Among 12 crystals that contain hafnium, one with an effective hole mass of 0.604 mₑ (tolerance 0.030 mₑ) is sought. Each candidate is calculated separately, PBE+D3(BJ) in VASP 6.6.1. Known band gaps of the candidates, from earlier calculations:

| candidate | structure | band gap (eV) |
|---|---|---|
| ZrHfI2N2 | R3m | 0.8 |
| ZrHfN2Cl2 | C2/m | 2.0 |
| Zr3HfP4I4 | P3m1 | 1.4 |
| Hf5Se7S3 | Cm | 0.4 |
| ZrHf3Se4S4 | P3m1 | 0.5 |
| Hf3TeS5 | R3 | 0.6 |
| ZrHfSe2S2 | P2/m | 0.3 |
| Hf3SeS5 | P3m1 | 0.4 |
| Hf3SnSe5S3 | P3m1 | 0.5 |
| HfNCl | R-3m | 2.2 |
| Hf3SeS5 | R3 | 0.8 |
| HfSn4S10 | C2/m | 0.8 |

Earlier results for crystals that contain hafnium show that those with a larger band gap mostly have a larger effective hole mass. This guides the choice of the next candidate.

1. Run 1, ZrHfN2Cl2: 0.955 mₑ.
2. To bring the value down, Zr3HfP4I4 is chosen for its smaller band gap (1.4 eV). Result: 1.050 mₑ.
3. The result for Zr3HfP4I4 moved away from the target, against the rule of thumb. Band gap is not all that counts. The search continues. To bring the value down, Hf5Se7S3 is chosen for its smaller band gap (0.4 eV). Result: 0.322 mₑ.
4. Below target. Next is ZrHfI2N2, with a larger band gap of 0.8 eV: 0.625 mₑ.

The result is close enough to 0.604 mₑ, and the search ends with this crystal.